The aim of this search is the biaxial strain in the (100) plane that brings the volume per atom of Ti2TaAl11Ni2 (P4mm) to 15.44 Å³ within 0.03 Å³. All runs use PBE in VASP 6.6.1. My runs are restricted to 0, +1, +2 and +3 %.

My first calculation was at 0 %. The result is 15.08 Å³. The value so far was too low. Since stretching a crystal usually gives it more volume, I moved to +1 %, on the side this points to, and obtained 15.27 Å³.

The linear estimate from the last two runs is about +1.9 %. At +2 %, the nearest setting I can use, the result is 15.46 Å³. This is within the tolerance, so I stopped the search after three runs.